**Exercise: setting the mean nearest-neighbour distance of HfTi3Si4 (Pmmm) by changing the biaxial strain in the (010) plane**

Using SevenNet-l3i5 in SevenNet, we search for the biaxial strain in the (010) plane at which the mean nearest-neighbour distance of HfTi3Si4 (Pmmm) equals 2.716 Å within 0.008 Å. The settings you can choose from are 0, +1.5, +3 and +4.5 %, and nothing in between can be run.

We start at +4.5 % and get 2.738 Å. At this point the result is too high, and stretching a crystal usually moves its atoms apart. The search therefore continues with +3 %, which yields 2.732 Å.

A straight line through the last two runs reaches the target at about −1.0 %. The nearest available setting is 0 %, which gives 2.653 Å. The target lies between the results at 0 % and +3 %, so the next run is at +1.5 %, between the two. It gives 2.693 Å. Between +1.5 % and +3 % there is no other setting to try, and the target of 2.716 Å falls between their results. Neither result is within the tolerance. We report +3 % as the closest, with 2.732 Å, and note that a straight line between the two results crosses 2.716 Å at about +2.4 %.